Task: find, among 15 crystals that contain silicon, a crystal whose band gap is 1.658 eV (tolerance 0.200 eV). Method: PBE0, program: VASP, one candidate per run. The structures used here are those relaxed with PBEsol. The mean atomic mass is already known for each candidate and is listed below.

| candidate | structure | mean atomic mass (u) |
|---|---|---|
| W2MoSi6 | C222 | 70.24 |
| HfSiN2O | Cm | 50.12 |
| Li4Al4SiGe3 | P-43m | 31.81 |
| SnSiO4 | F-43m | 35.13 |
| Si4SnC5 | R3m | 29.11 |
| Si9Ge | I-4m2 | 32.54 |
| LiAlSi | half-Heusler | 20.67 |
| NaLiSi4N6 | Cm | 18.86 |
| SiGeSn2O8 | Cmm2 | 38.84 |
| TiSi3O8 | R-3m | 21.68 |
| NaSi2N3 | Cmc2_1 | 20.20 |
| TiSi2O6 | C2 | 22.23 |
| SiGeO4 | C222_1 | 27.45 |
| ZrHfPdPtSi2 | Pmc2_1 | 104.56 |
| SiPbC2 | P3m1 | 64.83 |

Earlier results for crystals that contain silicon show that those with a higher mean atomic mass mostly have a smaller band gap. This guides the choice of the next candidate.

TiSi3O8 is calculated first and gives 5.473 eV.

Since the value exceeds the target, we move to a higher mean atomic mass and take HfSiN2O, whose mean atomic mass is 50.12 u. The result is 5.204 eV.

The value is above the target. The next candidate, SiPbC2, has a higher mean atomic mass of 64.83 u and yields 1.779 eV.

This is the crystal that was looked for. The search took three runs.